At what biaxial strain in the (010) plane does GaIn3N4 (Pm) have a mean nearest-neighbour distance of 2.0649 Å, within 0.0010 Å? PET-MAD-S 1.6+D3(BJ) runs in UPET are used to find out. At -1, 0, +1 and +2 % a run is possible, and at no other setting.

The first run, at 0 %, gives 2.0565 Å. So far the result is too low, and stretching a crystal usually moves its atoms apart. That points to +2 %, which gives 2.0738 Å. The last two results, joined by a straight line, point to about +1.0 %. At +1 %, the closest setting, the value is 2.0648 Å. This lies within the tolerance. Done in three runs.